Screening of films that contain bromine for a chosen value of the electron affinity

Among 12 films that contain bromine, I look for an electron affinity of 3.936 eV within 0.100 eV. Each candidate is calculated in turn with PBE in VASP.

The band gap of each candidate is known from earlier calculations and is listed in the table below.

```
candidate        crystal structure    film  band gap (eV)
RbAuBr3(010)                  C2/m  14.9 Å            0.9
RbBr(110)                rock salt  14.9 Å            3.7
LiAg3Br4(010)                 C2/m   8.2 Å            2.0
NaAgBrCl(11-20)                R3m   6.2 Å            2.5
Na5Br4Cl(100)               I4/mmm   6.3 Å            3.3
Mg4PBr5(10-10)               P-62m   6.8 Å            2.5
K3BrCl2(001)                  Immm   6.9 Å            3.9
MoSBr(001)                   F-43m  15.1 Å            0.5
CsGeBr3(11-20)                 R3m   4.0 Å            2.9
CrCuAsBr(11-20)                R3m   7.4 Å            0.3
Na2BrF(110)                 P4/mmm   8.4 Å            4.4
CsRbSnBr6(110)               F-43m   3.9 Å            2.0
```

I guide the selection by a trend seen in earlier results for films that contain bromine: a larger band gap mostly comes with a smaller electron affinity. Na2BrF(110) is calculated first and gives 2.101 eV. With the result below the target, I move to NaAgBrCl(11-20), whose band gap of 2.5 eV is smaller. The calculation gives 3.006 eV. Drawing a straight line through the two most recent results, I place the target at a band gap of about 0.5 eV. Among those left, MoSBr(001) (0.5 eV) lies nearest and gives 4.418 eV. From a linear estimate based on the last two results, I expect the target near a band gap of 1.2 eV. The nearest remaining candidate is RbAuBr3(010), at 0.9 eV, which yields 5.451 eV. With RbAuBr3(010), the value moved away from the target. Evidently the band gap is not the only factor at play. Since the value is too high, the next candidate should have a larger band gap. I take LiAg3Br4(010) (2.0 eV), which yields 3.981 eV. This crystal is the one sought, as its value is close enough to 3.936 eV to meet the tolerance.